# Selecting a crystal from films that contain zinc by its electron affinity

Which of 11 films that contain zinc has an electron affinity of 4.06 eV, to within 0.06 eV? To answer this, the electron affinity is calculated candidate by candidate with PBEsol, using VASP. Values of the band gap from earlier calculations are available for all candidates and are listed below.

```json
[
  {"candidate": "MgZn4S5(100)", "crystal structure": "I-4", "film": "4.3 Å", "band gap (eV)": 2.2},
  {"candidate": "MnZnCl2F2(100)", "crystal structure": "Cmmm", "film": "10.2 Å", "band gap (eV)": 0.8},
  {"candidate": "ZnGeAs2(11-20)", "crystal structure": "R3m", "film": "4.0 Å", "band gap (eV)": 1.0},
  {"candidate": "MgZn2O3(11-20)", "crystal structure": "P3m1", "film": "9.7 Å", "band gap (eV)": 1.6},
  {"candidate": "Mg3ZnSe4(11-20)", "crystal structure": "R-3m", "film": "3.8 Å", "band gap (eV)": 2.8},
  {"candidate": "ZnGeN2(11-20)", "crystal structure": "P3m1", "film": "7.9 Å", "band gap (eV)": 0.2},
  {"candidate": "Zn4CdSe5(11-20)", "crystal structure": "R3m", "film": "4.0 Å", "band gap (eV)": 2.3},
  {"candidate": "ZnAlAsSe(11-20)", "crystal structure": "R3m", "film": "6.0 Å", "band gap (eV)": 1.0},
  {"candidate": "ZnSb(010)", "crystal structure": "Pbca", "film": "3.8 Å", "band gap (eV)": 0.9},
  {"candidate": "ZnCdTe2(11-20)", "crystal structure": "P3m1", "film": "8.8 Å", "band gap (eV)": 1.8},
  {"candidate": "SrZnO2(001)", "crystal structure": "Pnma", "film": "11.3 Å", "band gap (eV)": 1.9}
]
```

In earlier results for films that contain zinc, those with a larger band gap have mostly shown a smaller electron affinity, and the selection of candidates relies on this.

The first candidate is ZnGeAs2(11-20), for which the electron affinity comes out as 4.38 eV.

Since the result lies above the target, we turn to a crystal with a larger band gap, namely MgZn2O3(11-20) at 1.6 eV. It gives 4.07 eV.

The crystal therefore matches the target within the tolerance and is the one the search was looking for.